For GaAl3As4 (P-43m), the biaxial strain in the (111) plane is varied until the mean nearest-neighbour distance is 2.467 Å within 0.001 Å. Each run is a MACE-MPA-0 calculation in MACE. Calculations are available at -2.25, -1.5, -0.75 and 0 % and at no other settings.

A first calculation at 0 % yields 2.477 Å. Next run: -1.5 %, chosen because the value is too high and stretching a crystal usually moves its atoms apart. It gives 2.457 Å.

The last two runs give a linear estimate of about -0.75 %. Nearest available: -0.75 %, with 2.467 Å. Close enough to 2.467 Å, and the search stops here.